Which biaxial strain in the (0001) plane brings the in-plane stress of ScAlN2 (R-3m) to its target value

At what biaxial strain in the (0001) plane does the in-plane stress of ScAlN2 (R-3m) come to -5.00 GPa, within 0.90 GPa? To answer this, we ran calculations with LDA in CP2K 2026.2 at a sequence of settings. The calculations could only be carried out at -1.6, -0.8, +0.8 and +1.6 %, so the answer has to be read from these settings.

Our starting point was -1.6 %, where the calculation gave -10.09 GPa. Since more stretching needs more tensile stress, and the value found so far was too low, the search shifted to +0.8 %, where the result was 4.59 GPa. Following a straight line through the previous two results, we expected to meet the target at about -0.77 %. The closest available setting, -0.8 %, gave -4.89 GPa. The target of -5.00 GPa is therefore met at -0.8 %, where the value is -4.89 GPa, and three runs were needed to get there.